## Tuning the volume per atom of HfAl2PbO6 (I-42m) by pressure

To find the pressure giving HfAl2PbO6 (I-42m) a volume per atom of 9.82 Å³ (tolerance 0.04 Å³), a series of PBEsol calculations was run in VASP. Only the settings 0, 5, 10 and 20 GPa can be run.

The search starts at 20 GPa, with a result of 9.43 Å³. Pressure lowers the volume per atom, and the value so far is too low. The next run accordingly uses 10 GPa and yields 9.80 Å³. This is within the tolerance, and the search ends.